The task in this exercise is to find the strain along [001] under uniaxial stress that brings the density of SbAs3 (Pm) to 5.75 g/cm³, to within 0.01 g/cm³, using PET-OMat-S as implemented in UPET. Calculations are available only at the following settings: -1.6, -0.8, 0, +0.8 and +1.6 %.

The first run, at 0 %, gives 5.81 g/cm³. So far the result is too high. We know that stretching a crystal usually lowers its density. Following that, the next run uses +1.6 % and yields 5.72 g/cm³. Next, a straight line through the two latest points suggests about +1.07 %. The nearest available choice, +0.8 %, yields 5.77 g/cm³. Both neighbours, +0.8 % and +1.6 %, miss the target of 5.75 g/cm³, although it lies between their results. The nearer is +0.8 %, with 5.77 g/cm³. By linear interpolation, the target would be met at about +1.12 %.